### Search for the biaxial strain in the (10-10) plane that gives GaIn2AsP2 (P3m1) the wanted mean nearest-neighbour distance

Here the question is at what biaxial strain in the (10-10) plane the mean nearest-neighbour distance of GaIn2AsP2 (P3m1) comes to 2.524 Å within 0.001 Å, and it is answered by GFN1-xTB calculations run in tblite. At 0, +1, +2 and +3 %, and at no other setting, runs could be performed.

Starting at 0 %, the calculation yields 2.504 Å.

It is known that stretching a crystal usually moves its atoms apart. With the current value too low, +1 % is chosen next and yields 2.513 Å.

Joining the last two runs by a straight line gives an estimate of about +2.2 %, and the closest setting that can be used, +2 %, gives 2.519 Å.

A linear estimate from the last two points puts the target near +2.8 %, so the next run is at +3 %, the closest available setting. It yields 2.524 Å.

That is close enough to 2.524 Å, and the search concludes after four runs.